At which thickness of a film with (11-20) faces the band gap of Zn2Cd2SeS3 (R3m) reaches 1.79 eV, within 0.03 eV, is determined below by a series of PBEsol calculations in the unnamed code. The available runs are restricted to the settings 4, 6, 8 and 10 Å.

Starting at 6 Å, the calculation returns 1.87 eV. The result lies above the target. To establish the direction, a second calculation is carried out at 10 Å, which yields 1.68 eV.

With the target between the values obtained at 6 Å and 10 Å, the next run is placed at 8 Å. The result is 1.80 eV. The value is within the tolerance of the target, so the search stops here, after three runs in total.